### Finding the right biaxial strain in the (010) plane for a target density in Cu5AuSn2 (Amm2)

For Cu5AuSn2 (Amm2), I searched for the biaxial strain in the (010) plane that sets its density to 10.523 g/cm³, within 0.005 g/cm³, using PET-OMAD-S in UPET 0.3.1. The settings available to me were limited to -0.5, 0, +0.5 and +1 %.

I began with -0.5 %, which gives 10.626 g/cm³.
So far the value was too high. It is well established that stretching a crystal usually lowers its density, so the next setting to try was 0 %, and it gave 10.594 g/cm³.
Drawing a straight line through the last two results, I expect the target near +1.11 %. I ran the closest available setting, +1 %, and got 10.521 g/cm³.
This falls within the tolerance, and I stopped there.